KMgF3 (cubic perovskite): reaching a target minimum direct gap by varying the biaxial strain in the (001) plane

Which biaxial strain in the (001) plane gives KMgF3 (cubic perovskite) a minimum direct gap of 7.286 eV? A result within 0.020 eV counts as a hit. Runs are made with PBEsol in FLEUR MaX-R8.1. The runs are limited to -1.6, -0.8, 0, +0.8 and +1.6 %.

A first run at 0 % gives 7.459 eV. This value is too high. One run does not show which way to go. So we make a second run at -1.6 %. It gives 7.625 eV. The last two runs give a linear estimate of about +1.67 %. The nearest available setting is +1.6 %. There we get 7.291 eV. The tolerance is met. The search took three runs in total.